Which of 9 crystals of space group R3m reaches a density of 6.7 g/cm³, within 0.1 g/cm³? We answer this with SevenNet-0+D3(BJ) in SevenNet 0.13.0, calculating one candidate at a time. We already know the mean atomic mass of every candidate, as the following table shows.

```
candidate   mean atomic mass (u)
WTeSe                      130.1
YAlO3                       32.8
Zn5Pb2Te6S                 109.9
BiSbTe2S                   123.6
Zn5Te2Se2S                  77.2
GaInAs2                     83.6
GaInTeSe                    97.8
HgSnSe2                    119.3
SiPbAs2                     96.3
```

In earlier results, crystals of space group R3m whose mean atomic mass is higher mostly show a density that is higher. The choice of candidates relies on this.

First, we calculate SiPbAs2 and obtain 6.0 g/cm³. To raise the value, the next candidate is Zn5Pb2Te6S, with a higher mean atomic mass of 109.9 u. It gives 5.9 g/cm³. The result for Zn5Pb2Te6S moves away from the target, against the rule of thumb, so the mean atomic mass is not all that counts. To raise the value, the next candidate is BiSbTe2S, with a higher mean atomic mass of 123.6 u. It gives 6.9 g/cm³. The last two results, joined by a straight line, point to a mean atomic mass of about 120.9 u. Of the candidates left, HgSnSe2 lies closest with 119.3 u. It gives 6.7 g/cm³. This is the crystal the search looks for, so the search stops.